# Determination of the biaxial strain in the (001) plane at which KLaZr2O6 (I-42m) attains a specified density

At which biaxial strain in the (001) plane does the density of KLaZr2O6 (I-42m) come to 5.527 g/cm³, to within 0.020 g/cm³? This is answered here by PBEsol calculations using VASP 6.6.1. Runs are limited to the following settings: -2.4, -1.2, 0, +1.2 and +2.4 %.

The search is begun at +1.2 %, where 5.450 g/cm³ is found. A value that is too low has been obtained up to this point. Given that stretching a crystal usually lowers its density, the next run is made at -1.2 %. The result is 5.628 g/cm³. A linear estimate from the last two results places the target near +0.2 %. The closest setting available is 0 %, which yields 5.540 g/cm³. The target of 5.527 g/cm³ is thus reached within the tolerance, and the search ends here.